### On the share of Ca replaced by Mg required for a prescribed density of CaF2 (fluorite)

The aim is to identify the share of Ca replaced by Mg for which CaF2 (fluorite) exhibits a density of 3.265 g/cm³ within 0.010 g/cm³. The calculations employ PET-MAD-S 1.6 as implemented in UPET. The available runs are restricted to settings of 0, 25, 50, 75 and 100 %.

At 0 %, the first result is 3.201 g/cm³. A result that is too low at the outermost setting leaves only one direction open. The subsequent run therefore used 25 %, for which the value was 3.263 g/cm³. This value lies within the tolerance, and the search therefore ends after two runs.